Using TPSS in VASP 6.6.1, we look for the pressure at which AlBAs2 (R3m) has a lattice parameter a of 3.47 Å, give or take 0.01 Å. The workflow supports runs at 0, 5, 10, 15 and 20 GPa and at no other settings.

Our first run is at 0 GPa and gives 3.71 Å. The value so far is too high. Since pressure usually shortens the lattice parameters, the next setting to try is 10 GPa, which gave 3.58 Å. Drawing a straight line through the last two results puts the target at about 18.5 GPa. We run at 20 GPa, the closest setting available, and get 3.47 Å. That falls within the tolerance, which finishes the search after three runs.